We determine, with PBE calculations in VASP 6.6.1, the biaxial strain in the (100) plane that brings the density of HfSi5Ge2C4 (Pmm2) to 4.856 g/cm³ within 0.010 g/cm³. The available settings are limited to -1.6, -0.8, 0, +0.8 and +1.6 %.

At +1.6 %, the first run yields 4.801 g/cm³.

Given that stretching a crystal usually lowers its density and that the present value is too low, the next run uses +0.8 %. Its result is 4.853 g/cm³.

With this result inside the tolerance, the search is complete after two runs.